The target is a volume per atom of 22.05 Å³ for Zr (hcp), with a tolerance of 0.08 Å³, and the setting to be varied is the pressure. The calculations are done with PBEsol in Quantum ESPRESSO 7.5. For this question, the available settings are 0, 2, 4 and 8 GPa. Runs at any setting in between cannot be made.

The first calculation, at 0 GPa, gives 22.45 Å³. So far the value is too high. Since pressure lowers the volume per atom, the next setting should lie on the side that corrects this, and 4 GPa was chosen. It gave 21.60 Å³. A linear estimate from the last two points puts the target at roughly 1.9 GPa. The next run is therefore made at 2 GPa, the nearest available setting, and gives 22.01 Å³. The value now agrees with the target of 22.05 Å³ within the tolerance, and the search is complete after three runs.